**CsI (CsCl type): adjusting pressure to reach a set density**

Task: find the pressure at which the density of CsI (CsCl type) reaches 5.42 g/cm³, within 0.05 g/cm³. Calculations with r2SCAN in GPAW answer this. The available settings are 0, 1.5, 3 and 4.5 GPa, and nothing in between can be run.

At 1.5 GPa, the first result is 4.84 g/cm³. Current value: too low. It is known that pressure raises the density. Accordingly, 3 GPa comes next and gives 5.17 g/cm³.

By a linear estimate, the target lies near 4.1 GPa. The next run uses the nearest setting, 4.5 GPa, and returns 5.44 g/cm³. This lies within the tolerance. Done in three runs.